## A screen of crystals of space group Pmmm by band gap

The goal was to find, among 13 crystals of space group Pmmm, a crystal with a band gap of 4.56 eV, give or take 0.09 eV. Candidates were calculated one by one with HSE06@PBE in GPAW. All crystal structures had been relaxed beforehand using PBE.

The mean atomic mass was already known for every candidate, as the table below lists.

| candidate | mean atomic mass (u) |
|---|---|
| SiGeO4 | 27.45 |
| CsCdIF2 | 82.04 |
| Ge3SnO8 | 38.72 |
| SiGe2SnO8 | 35.00 |
| Si3GeO8 | 23.74 |
| KNaNbSbO6 | 37.27 |
| Cs2Sn2I3Br3 | 112.37 |
| CsGeI2Cl | 98.96 |
| HfGe3F10 | 41.88 |
| HfPb3F10 | 70.72 |
| CsKPdBr4 | 85.43 |
| CsSnI2Cl | 108.17 |
| CsPbI2Cl | 125.87 |

This rule held for crystals of space group Pmmm in earlier results: those with a higher mean atomic mass mostly had a smaller band gap. It shaped the order of the search.

The first candidate was Cs2Sn2I3Br3, with a band gap of 0.92 eV.

The value was too low, pointing to a lower mean atomic mass. The next candidate, Si3GeO8 with 23.74 u, gave 5.65 eV.

According to a linear estimate, the target corresponded to a mean atomic mass of about 44.16 u. The best match left was HfGe3F10, at 41.88 u, giving 4.28 eV.

A linear estimate from the last two results pointed to a mean atomic mass of roughly 38.17 u. The closest candidate left was Ge3SnO8 (38.72 u), which gave 2.46 eV.

With Ge3SnO8, the result drifted away from the target, showing that the mean atomic mass was not the whole story. The search carried on. With the result too low, the next pick was SiGeO4, whose mean atomic mass was lower at 27.45 u. It gave 4.53 eV.

The match was close enough to 4.56 eV, and the search among the crystals ended with this one.